For KLiTe2 (P6_3/mmc), the mean nearest-neighbour distance should be 2.93 Å, within 0.01 Å. Which pressure gives this? PBEsol calculations in GPAW are used to find out. We can run the calculation at 0, 1.5, 3 and 6 GPa only.

At 0 GPa, the first run gives 3.01 Å. At this point the value is too high. The next setting follows from a known fact: pressure usually brings the atoms closer together. So we take 1.5 GPa. This gives 2.96 Å. Draw a straight line through the last two results. It meets the target near 2.4 GPa. So the next run is at 3 GPa, which gives 2.93 Å. This is within the tolerance. The search ends.

All runs described above are listed here in order.

\begin{tabular}{lr}
\hline
pressure (GPa) & mean nearest-neighbour distance (Å) \\
\hline
0 & 3.01 \\
1.5 & 2.96 \\
3 & 2.93 \\
\hline
\end{tabular}